### Search over thickness of a film with (11-20) faces for the minimum direct gap of Zn4SeS3 (P3m1)

Goal: find the thickness of a film with (11-20) faces at which the minimum direct gap of Zn4SeS3 (P3m1) reaches 2.982 eV, within 0.030 eV. Calculated with LDA in VASP. We can compute at 3.8, 5.7, 7.6 and 9.5 Å and at no other settings.

Started at 9.5 Å. Result: 2.330 eV. The first run used the setting at one end of the range. Its value was too low. Only settings on one side are left, so 7.6 Å is next. It gives 2.525 eV. Still short of target. Pushed on to 3.8 Å. Result is 2.995 eV. This is within the tolerance of the target. The search ends.